The in-plane stress of ZrHfNb2N4 (Pmm2) was to be brought to 5.69 GPa, within 1.00 GPa, by choice of the biaxial strain in the (001) plane. The runs used PBEsol in VASP. No runs were possible between or beyond the listed settings, which were -2, -1, +1 and +2 %.

A first run at -2 % gave -13.45 GPa. The value so far was too low. Since more stretching needs more tensile stress, the next run used +1 %, which gave 6.09 GPa. With this the target was reached within the tolerance. The search took two runs in total.